Adjusting thickness of a film with (110) faces to reach a set mean nearest-neighbour distance for NaF (rock salt)

For NaF (rock salt), the thickness of a film with (110) faces that gives a mean nearest-neighbour distance of 2.2776 Å, within 0.0020 Å, is sought here with SevenNet-l3i5+D3(BJ) in SevenNet. The accessible settings are limited to 6.6, 9.8, 13.1 and 16.4 Å, and no intermediate values can be run.

The first run, at 6.6 Å, gives 2.2441 Å.

With the first run at the end of the available range and its result too low, all remaining candidates lie on one side. 13.1 Å is tried next and gives 2.2786 Å. This is within the tolerance of the target, and the search ends.